### Finding the biaxial strain in the (100) plane that gives ThSbTe (P4/nmm) a set in-plane stress

For ThSbTe (P4/nmm), we search for the biaxial strain in the (100) plane that brings the in-plane stress to 1.700 GPa. A result within 0.200 GPa counts as a match. The method is PBEsol, and the program is VASP 6.6.1. The runs are limited to -2, -1, +1 and +2 %.

The first run is at -2 %. It gives -1.959 GPa. The value so far is too low. We know that more stretching needs more tensile stress. So the next run used +1 %. It gave 0.853 GPa. We draw a straight line through the last two results. It meets the target at about +1.9 %. So we run at +2 %, the closest available setting, and get 1.720 GPa. That is close enough to the target of 1.700 GPa. The search stops here.